Using UPET 0.3.1 with PET-MAD-S 1.6, we looked for the strain along [100] under uniaxial stress at which TiSn3O8 (Immm) attains a volume per atom of 11.52 Å³, accepting results within 0.01 Å³. Runs are available at -4.5, -3, -1.5 and 0 % and at no other settings.

Our first calculation was done at 0 %. It yields 11.68 Å³. The value so far is too high. Since stretching a crystal usually gives it more volume, the next run moved to -3 %, which gave 11.57 Å³. Following a straight line through the two most recent runs, we expect the target around -4.4 %. At -4.5 %, the nearest available setting, we obtain 11.52 Å³. The result falls within the tolerance, so this setting is the one we keep.

The following table brings together each of these runs in the order they were made.

| strain (%) | volume per atom (Å³) |
|---|---|
| 0 | 11.68 |
| -3 | 11.57 |
| -4.5 | 11.52 |